## Volume per atom of CaMg3Se4 (Cm) as a function of pressure

The question is which pressure brings the volume per atom of CaMg3Se4 (Cm) to 24.861 Å³, within 0.200 Å³. It is answered with PBEsol in the unnamed plane-wave code. Values are available at 0, 1, 2 and 3 GPa. Other settings have no entries.

We start at 0 GPa. This gives 28.016 Å³. So far the result is too high. We know that pressure lowers the volume per atom. This points to 2 GPa, which gives 24.959 Å³. That is within the tolerance. In total the search took two runs.